Here we look for a crystal with a band gap of 2.4 eV, within 0.1 eV, among 11 crystals of space group Cm. One candidate at a time is calculated with PBE using CP2K 2026.2. These calculations start from structures that had already been relaxed with PBEsol.

As a starting point, the known mean atomic mass of every candidate is listed in the table below.

| candidate | mean atomic mass (u) |
|---|---|
| YScGaN3 | 40.93 |
| YSc3B2N6 | 27.45 |
| AlGaIn3As5 | 81.58 |
| Al2InB3N6 | 23.77 |
| Al6Sb3As2P | 59.00 |
| Si2Ge3C | 47.68 |
| Sn4Te3S5 | 84.83 |
| Ti2CN | 30.44 |
| AlInS3 | 47.60 |
| Ta5NbN3 | 115.52 |
| Cd5HgTe3Se3 | 115.20 |

For crystals of space group Cm, earlier results show a common pattern: when the mean atomic mass is higher, the band gap is mostly smaller. Let's use that to pick candidates.

First on the list is YSc3B2N6, which gives a band gap of 2.1 eV. This is too low, so a crystal with a lower mean atomic mass is taken next: Al2InB3N6, with 23.77 u. It gives 2.3 eV. Here we have found the crystal we wanted, after two runs.